We have been determining, by calculation with PBEsol in GPAW 26.7.0, which strain along [001] under uniaxial stress gives TaNbMoSi6 (P2) a density of 6.99 g/cm³ to within 0.01 g/cm³. Only the settings -1, 0, +1 and +2 % were available for runs, and no values between them have been computed.

The search opened with a run at 0 %, which gave 7.09 g/cm³. Since stretching a crystal usually lowers its density, and the value found so far was too high, the search shifted to +1 %, where the result was 7.04 g/cm³. A linear estimate from the latest two points places the target at roughly +2.0 %, and the run at the nearest setting, +2 %, returned 6.99 g/cm³. That is close enough to the target of 6.99 g/cm³, and no further runs were needed.